# Which volume per atom brings the pressure of I (bcc) to its target value

The question for this part of the work was at what volume per atom the pressure of I (bcc) comes to 0 GPa, within 1 GPa. We answered it with LDA calculations in VASP 6.6.1. Our runs are restricted to 25.431, 31.788, 35.861 and 37.293 Å³, which means any answer must come from among these points.

The first run, at 35.861 Å³, gave −3 GPa.

The value obtained so far was too low, and since a smaller volume means a higher pressure, the search moved to 31.788 Å³, which gave 0 GPa. The run at 31.788 Å³ gave 0 GPa, which satisfies the target of 0 GPa. In total the search took two runs.